To pin down the biaxial strain in the (001) plane at which SiO2 (C222_1) had a volume per atom of 15.290 Å³, within 0.040 Å³, a series of Tersoff runs was made in LAMMPS. Only a fixed set of settings was available for the simulations: -2.4, -1.2, 0, +1.2 and +2.4 %.

A first calculation at -1.2 % yielded 15.490 Å³. With the current value too high, the search drew on a basic fact: stretching a crystal usually gives it more volume. Following it, the next run was made at -2.4 % and gave 15.307 Å³. That settled it. The result lay within the tolerance, and two runs had been enough.